For FeCoNi2B4 (Pm), we look for the strain along [100] under uniaxial stress at which the mean nearest-neighbour distance comes to 1.9423 Å, allowing a deviation of 0.0010 Å. Each run uses MACE-MPA-0 in MACE. Calculations are available only at the following settings: -3, -1.5, 0, +1.5 and +3 %.

Starting at 0 %, the calculation yields 1.9514 Å.

Recall that stretching a crystal usually moves its atoms apart. The value so far being too high, the next run takes −1.5 %, and the result is 1.9428 Å. Since this result is within the tolerance of the target, no further run is needed.